Setting the minimum optical phonon frequency of AlGaO3 (R3m) through the biaxial strain in the (0001) plane

The minimum optical phonon frequency of AlGaO3 (R3m) should reach 149.2 cm⁻¹, within 2.0 cm⁻¹. The biaxial strain in the (0001) plane needed for this is found from rev-vdW-DF2 calculations in VASP 6.6.1. Calculations are available only at the following settings: 0, +0.5, +1 and +1.5 %.

Starting at 0 %, the value comes out as 111.6 cm⁻¹. Because the first setting lay at the limit of the range and the value came out too low, only one side is left to search. The run at +0.5 % gives 119.4 cm⁻¹.

The last step went the right way but not far enough, so the next run is at +1.5 %. It gives 149.4 cm⁻¹. The result meets the target of 149.2 cm⁻¹ within the tolerance, so no further run is needed. The search took three runs. Exactly 149.2 cm⁻¹ would follow at about +1.493 %, by interpolation between the runs.